### Candidate selection for a required band gap among crystals that contain arsenic

Which of 13 crystals that contain arsenic has a band gap of 1.28 eV, within 0.05 eV? Candidates are calculated one by one, using G0W0@PBE in VASP 6.6.1. Structural relaxation was carried out separately, with PBEsol, prior to these calculations. Each candidate's mean atomic mass is known in advance, as shown here.

```
candidate          mean atomic mass (u)
Al2InAs2P (I-4m2)                 58.27
Al2BAs3 (I-4m2)                   48.26
BiAsO4 (I4_1/a)                   57.98
Al5GaAs6 (Pmm2)                   54.51
Al4SbAs3 (P-43m)                  56.81
AlInAs2 (R3m)                     72.91
AlIn2As3 (I-4m2)                  80.23
B2SbAs (R3m)                      54.58
Fe2SbAsS2 (P2_1)                  62.08
Fe4SbAs3S4 (P1)                   58.18
Al3InAs4 (Amm2)                   61.93
Al2GaAsP2 (I-4m2)                 43.43
KSnAs (P6_3mc)                    77.58
```

Earlier results for crystals that contain arsenic show that those with a higher mean atomic mass mostly have a smaller band gap. This guides the choice of candidates.

We began with BiAsO4, which gives 4.22 eV. Since the value is too high, the search moves to a higher mean atomic mass and takes KSnAs (77.58 u), which yields 0.82 eV. From the last two results, a linear estimate puts the target at a mean atomic mass of roughly 74.93 u. Among those left, AlInAs2 is nearest with 72.91 u. It yielded 1.30 eV. This crystal fits the target, and the search stops here.